The question is which of 10 crystals of three elements has a band gap of 3.74 eV, within 0.10 eV. The band gap is calculated with r2SCAN+rVV10 in the unnamed plane-wave code, one candidate at a time.

Each candidate's mean atomic mass, known beforehand, is given below.

| candidate | structure | mean atomic mass (u) |
|---|---|---|
| BaAlGe | P-6m2 | 79 |
| YCuF4 | I-4 | 38 |
| Mg3PbO4 | Pm | 43 |
| CsCdCl3 | cubic perovskite | 70 |
| RbMnF3 | cubic perovskite | 39 |
| CuInS2 | chalcopyrite | 61 |
| KZnF3 | cubic perovskite | 32 |
| CaMoO4 | I4_1/a | 33 |
| SrHfN2 | R-3m | 74 |
| CsSnI3 | cubic perovskite | 126 |

For crystals of three elements, earlier results show that a higher mean atomic mass mostly goes with a smaller band gap, and this guides the choice.

For KZnF3, the first candidate, the band gap comes out as 4.62 eV. Too high. Moving to a higher mean atomic mass, the next candidate is Mg3PbO4 (43 u), which gives 1.82 eV. The last two results, joined by a straight line, point to a mean atomic mass of about 35 u. Of the remaining crystals, CaMoO4, with 33 u, is closest and gives 3.78 eV. This crystal matches the target, and the search ends here.